Search over biaxial strain in the (0001) plane for a target density in AlIn7Sb5P3 (P3m1)

For AlIn7Sb5P3 (P3m1), runs with PBEsol in GPAW search for the biaxial strain in the (0001) plane that brings the density to 5.292 g/cm³, within 0.009 g/cm³. Runs are possible only at 0, +0.8, +1.6 and +2.4 %.

With +0.8 % as the starting point, the value is 5.234 g/cm³. The value so far is too low. Since stretching a crystal usually lowers its density, the next run moves to 0 %, which gives 5.294 g/cm³. The target of 5.292 g/cm³ is met within the tolerance, and the search is complete after two runs.